**Searching among crystals of three elements for a crystal with a chosen mean nearest-neighbour distance**

Calculations at the PET-OMAD-S level in UPET are used here to find, one by one, which of 12 crystals of three elements has a mean nearest-neighbour distance of 2.50 Å, within 0.03 Å.

The mean atomic mass is already known for each candidate and is listed below.

```
candidate  structure  mean atomic mass (u)
Si7PbC8          R3m                  31.2
ZnSnAs2         Amm2                  83.5
V2AsC       P6_3/mmc                  47.2
MgSiN2           R3m                  20.1
Si3Pb2C5         R3m                  55.9
Hf3SnO8         Pmm2                  65.2
Y2WO6           Ccce                  50.8
AlIn4P5          I-4                  64.1
ScBN2           P3m1                  20.9
Si3SnC4          R3m                  31.4
Na2CO3      P6_3/mmc                  17.7
Cd4Se3S           Cm                  89.8
```

The choice of candidates draws on earlier results for crystals of three elements, in which those with a higher mean atomic mass mostly show a larger mean nearest-neighbour distance. The search begins with ScBN2, which gives 1.69 Å. The value lies below the target. A candidate with a higher mean atomic mass is needed. ZnSnAs2, at 83.5 u, gives 2.49 Å. That matches 2.50 Å closely enough, so the search stops after two runs.